### Progress on finding the pressure that gives TiS2 (R-3m) the wanted change in volume per atom

Using rev-vdW-DF2 in VASP 6.6.1, we searched for the pressure that brings the change in volume per atom of TiS2 (R-3m) to -2.725 %, with a tolerance of 0.300 %. The calculations could only be carried out at 1, 2, 3 and 4 GPa, so the answer has to be read from these settings.

At 4 GPa, the first calculation returned -9.049 %.

After the first run, made at an extreme of the range, came out too low, the direction of the search was fixed, and the following run at 2 GPa produced -5.214 %.

The last two runs, joined by a straight line, point to about 0.7 GPa. At 1 GPa, the nearest setting we could use, the calculation gave -2.838 %.

This lies within the tolerance, so the search ended here after three runs.